Strain along [0001] under uniaxial stress required for a target uniaxial stress in SiC (R3m)

The strain along [0001] under uniaxial stress that brings the uniaxial stress of SiC (R3m) to -4.204 GPa ± 0.500 GPa is sought, using PBEsol in VASP. The available settings are limited to -1, -0.5, +0.5 and +1 %. No other values can be run.

At +1 %, the result is 5.255 GPa.
The value is too high. Since more stretching needs more tensile stress, the next run uses -0.5 %, which gives -2.700 GPa.
A linear estimate from the last two runs puts the target at about -0.78 %. The run at -1 %, the closest setting, gives -5.439 GPa.
Look at -1 % and -0.5 %. No other setting lies between them. The target of -4.204 GPa falls between their results. But both results miss the tolerance. So the search ends with -1 % as the closest, at -5.439 GPa. Drawing a straight line between the two results gives about -0.77 %.

All runs are collected in the following table in the order of execution.

```
strain (%)  uniaxial stress (GPa)
1                           5.255
-0.5                       -2.700
-1                         -5.439
```